Which of these 13 crystals that contain cadmium reaches an elastic constant C11 of 56.7 GPa, within 8.0 GPa? Candidates are calculated singly with SevenNet-l3i5 in SevenNet 0.13.0. From earlier calculations, the candidates have the following values of mean nearest-neighbour distance.

```json
[
  {"candidate": "Mg3Cd3SeS5", "structure": "P3m1", "mean nearest-neighbour distance (Å)": 2.52},
  {"candidate": "CdTe", "structure": "wurtzite", "mean nearest-neighbour distance (Å)": 2.87},
  {"candidate": "ZnAl4CdO8", "structure": "F-43m", "mean nearest-neighbour distance (Å)": 1.96},
  {"candidate": "Mn2AlInCd2Cu2", "structure": "P4mm", "mean nearest-neighbour distance (Å)": 2.72},
  {"candidate": "AlCdBiTe", "structure": "R3m", "mean nearest-neighbour distance (Å)": 2.77},
  {"candidate": "Ga3InCd2O8", "structure": "R-3m", "mean nearest-neighbour distance (Å)": 2.07},
  {"candidate": "Cs2CdCl4", "structure": "I4/mmm", "mean nearest-neighbour distance (Å)": 2.91},
  {"candidate": "Cd4SiGeO8", "structure": "P3m1", "mean nearest-neighbour distance (Å)": 1.90},
  {"candidate": "Cd3BN3", "structure": "P4/mmm", "mean nearest-neighbour distance (Å)": 1.92},
  {"candidate": "Cd2HgF6", "structure": "P-3m1", "mean nearest-neighbour distance (Å)": 2.38},
  {"candidate": "Cd7Pd3", "structure": "Im-3m", "mean nearest-neighbour distance (Å)": 2.80},
  {"candidate": "Mg4CdO5", "structure": "I4/mmm", "mean nearest-neighbour distance (Å)": 2.11},
  {"candidate": "Cd4Te2SeS", "structure": "P4/mmm", "mean nearest-neighbour distance (Å)": 2.87}
]
```

Earlier results for crystals that contain cadmium show mean nearest-neighbour distance and elastic constant C11 mostly moving in opposite directions: a larger mean nearest-neighbour distance, a lower elastic constant C11. The next candidate is chosen accordingly. Calculating Cd4SiGeO8 first yields an elastic constant C11 of 101.2 GPa. The result is above the target, so we move to a larger mean nearest-neighbour distance and take Mg4CdO5, at 2.11 Å. Result: 269.4 GPa. The value for Mg4CdO5 is further off than before, against the rule of thumb. Mean nearest-neighbour distance is not all that matters, and the search continues. Since the value is too high, Cs2CdCl4 follows, its mean nearest-neighbour distance being larger at 2.91 Å. It yields 30.4 GPa. By a straight line through the last two points, the target needs a mean nearest-neighbour distance near 2.82 Å. Cd7Pd3, with 2.80 Å, is closest among the rest and yields 82.2 GPa. This is too high, so a crystal with a larger mean nearest-neighbour distance comes next: CdTe, with a mean nearest-neighbour distance of 2.87 Å. It gives 51.8 GPa. Its value matches 56.7 GPa within the tolerance, so this is the crystal looked for.